### Matching a wanted formation energy within a set of crystals that contain germanium

Among 13 crystals that contain germanium, we look for one whose formation energy is -0.2672 eV/atom, to within 0.0500 eV/atom. Each candidate is calculated separately with SevenNet-l3i5, using SevenNet. The following table gives the volume per atom for each candidate, as obtained in earlier calculations.

| candidate | structure | volume per atom (Å³) |
|---|---|---|
| Mn3Fe3Ge2 | R-3m | 11.85 |
| RuSiGe | half-Heusler | 16.23 |
| GeSnPbC | P3m1 | 22.80 |
| Pd2Pt2Si3Ge | Pm | 15.68 |
| Ni4Si3Ge | R3 | 11.90 |
| Pt2SiGe | Pmn2_1 | 16.21 |
| Hf4Si2GeSnO16 | P-4m2 | 11.81 |
| Al2Ni9Ge | P-3m1 | 11.29 |
| GeSn | wurtzite | 29.15 |
| MnNiGe | P6_3/mmc | 12.55 |
| TaWSi3Ge | Amm2 | 14.60 |
| SiGe4Sn | C2 | 22.76 |
| GePbO2 | Cmc2_1 | 17.13 |

In earlier results for crystals that contain germanium, crystals whose volume per atom is larger mostly have a formation energy that is higher. This gives us a reasonable order in which to try the candidates.

Our starting candidate is Ni4Si3Ge. Its formation energy turns out to be -0.3684 eV/atom.

Since the value is too low, the next candidate should have a larger volume per atom. We take MnNiGe, with 12.55 Å³, which gives -0.2660 eV/atom.

This crystal is the one we were looking for, so the search ends here.